**Data on NbN (rock salt): pressure and the resulting Fermi velocity**

At which pressure does the Fermi velocity of NbN (rock salt) come to 9.11 ×10⁵ m/s, within 0.02 ×10⁵ m/s? Calculations with r2SCAN in the unnamed code are used to answer this. Calculations are available only at the following settings: 0, 4, 8 and 12 GPa.

At 0 GPa, the first run yields 8.75 ×10⁵ m/s. The first run was made at a setting at one end of the range, and its value was too low, so only settings on one side remain. The next run therefore uses 4 GPa, which gives 8.88 ×10⁵ m/s. A straight line through the last two runs reaches the target at about 11.1 GPa. The nearest available setting is 12 GPa, which gives 9.12 ×10⁵ m/s. This is within the tolerance, and the search ends after three runs.

Below, the runs set out above are listed in full, in the order in which they were made.

```
pressure (GPa)  mean Fermi velocity (×10⁵ m/s)
0                                         8.75
4                                         8.88
12                                        9.12
```